Let's find which of 12 crystals of four elements reaches a band gap of 0.65 eV, within 0.10 eV. The band gap of each candidate comes from GLLB-SC in GPAW 26.7.0, one at a time. One thing to keep in mind: the structures were relaxed beforehand with a different method, PBE. The mean atomic mass of every candidate is known in advance, so here it is.

```
candidate             mean atomic mass (u)
Al2GaInN4 (Pm)                          37
ZnCd3Se3S (Pm)                          84
CdSnTeSe (Pmm2)                        109
Zn2Be2SeS3 (P3m1)                       40
Ga2In2AsP3 (Amm2)                       67
Al2GaInN4 (P-42m)                       37
ZnGaS2Cl (P2/m)                         47
CsGeI2Br (Pmmm)                        108
LiIn2CuSe4 (I-4)                        77
ZrHf2TiO8 (I-42m)                       52
ZnGeAsP (I2_12_12_1)                    61
SnPb2SeS2 (P3m1)                       113
```

Among crystals of four elements, a higher mean atomic mass has mostly gone with a smaller band gap in earlier results, so we can use the mean atomic mass as a guide.

The first candidate is ZnCd3Se3S, which gives 1.53 eV.

Since that's too high, we look for a higher mean atomic mass. For CsGeI2Br the mean atomic mass is 108 u, and the result is 2.70 eV.

Against what the rule of thumb suggests, CsGeI2Br takes us further from the target, which shows the mean atomic mass isn't the whole story. We're over the target, so the next candidate should have a higher mean atomic mass. SnPb2SeS2 has 113 u, and it comes out at 0.63 eV.

Since the result is within the tolerance of the target value, this is the crystal we wanted.